This section follows a search for the biaxial strain in the (0001) plane that gives Ti6Si2B (P-62m) a density of 4.617 g/cm³, within 0.006 g/cm³, the density being calculated with PBEsol in the unnamed plane-wave code. Runs are possible at no settings other than -0.8, 0, +0.8 and +1.6 %, so the question can be answered only to within the spacing of this set.

The search opens with a run at 0 %, which gives 4.577 g/cm³. It is known that stretching a crystal usually lowers its density. With the current value too low, this fixes the side on which the search must continue, and the run with -0.8 % returned 4.620 g/cm³. The value is within the tolerance, so the search stops at this point.